Of 15 crystals that contain tellurium, one with a maximum atomic spin moment of 1.8 μB, within 0.2 μB, is sought. Each candidate is calculated in turn with PBE+U in VASP.

Volume per atom of the candidates, from earlier calculations:

| candidate | structure | volume per atom (Å³) |
|---|---|---|
| LiVTe3O12 | P2 | 12.64 |
| Mn2TeSe2O8 | C2/c | 16.86 |
| Ca2CoTe3O9 | P-1 | 16.25 |
| Ba3Fe2TeO9 | P6_3mc | 14.13 |
| CsCrTe2O6 | P6_3mc | 19.06 |
| K2NiTe2O6 | R-3m | 17.06 |
| FeTeO3F | P2_1/c | 13.87 |
| CoTeO4 | P2_1/c | 11.59 |
| LiEuGdTe3 | Pnma | 31.45 |
| CsGdCdTe3 | Cmcm | 39.73 |
| Li2Ni2TeO6 | C2/m | 10.57 |
| CdFeTe3O8 | C2 | 17.05 |
| LiGd5Te8 | I-4 | 29.68 |
| Co3TeF12 | I4/mmm | 15.99 |
| Co3TeO6 | P-1 | 11.54 |

For crystals that contain tellurium, earlier results indicate that volume per atom and maximum atomic spin moment mostly rise together: a larger volume per atom usually means a larger maximum atomic spin moment. The next candidate is picked on this basis.

Run 1, CoTeO4: 2.7 μB. The result exceeds the target. Next: Li2Ni2TeO6, whose volume per atom is smaller (10.57 Å³). Result: 1.8 μB. This meets the target of 1.8 μB, so the search ends with this crystal.